The task: find the biaxial strain in the (010) plane at which Ti3Cr3S (Cm) has a mean nearest-neighbour distance of 2.2904 Å, to within 0.0010 Å. We compute with LDA in Quantum ESPRESSO. The set of possible settings consists of 0, +0.8, +1.6 and +2.4 % and nothing in between.

We start at 0 % and obtain 2.2747 Å. The current result is too low. We use the fact that stretching a crystal usually moves its atoms apart and choose +1.6 % as the next setting. This run gives 2.2910 Å. This matches the target 2.2904 Å within the tolerance, so no further run is needed. The search uses two runs. If we interpolate between the runs, the value reaches exactly 2.2904 Å at about +1.541 %.